Which of the crystals of space group Pmm2 comes closest to a target shear modulus?

Which of 8 crystals of space group Pmm2 has a shear modulus of 24.02 GPa, within 4.00 GPa? The shear modulus is calculated with PBEsol in VASP 6.6.1, one candidate at a time. For each candidate, the mean nearest-neighbour distance is available from earlier calculations, as listed here.

```json
[
  {"candidate": "YSc2InN4", "mean nearest-neighbour distance (Å)": 2.2601},
  {"candidate": "Be3CdTe3Se", "mean nearest-neighbour distance (Å)": 2.3794},
  {"candidate": "Al5NiAg2", "mean nearest-neighbour distance (Å)": 2.5821},
  {"candidate": "AlGaPN", "mean nearest-neighbour distance (Å)": 2.0631},
  {"candidate": "BaZr2SnO6", "mean nearest-neighbour distance (Å)": 2.1564},
  {"candidate": "AlGa5As4P2", "mean nearest-neighbour distance (Å)": 2.4101},
  {"candidate": "Si3SnC4", "mean nearest-neighbour distance (Å)": 1.9169},
  {"candidate": "Zn4Te3S", "mean nearest-neighbour distance (Å)": 2.4796}
]
```

Earlier calculations on crystals of space group Pmm2 show that the shear modulus mostly decreases as the mean nearest-neighbour distance increases. This rule, which we apply only to crystals of space group Pmm2, guides the choice.

The first candidate is YSc2InN4, and its shear modulus comes out as 124.37 GPa.

Too high. We therefore choose Al5NiAg2, whose mean nearest-neighbour distance is larger (2.5821 Å), and find 23.44 GPa.

This is the crystal we were looking for, so the search ends after two runs.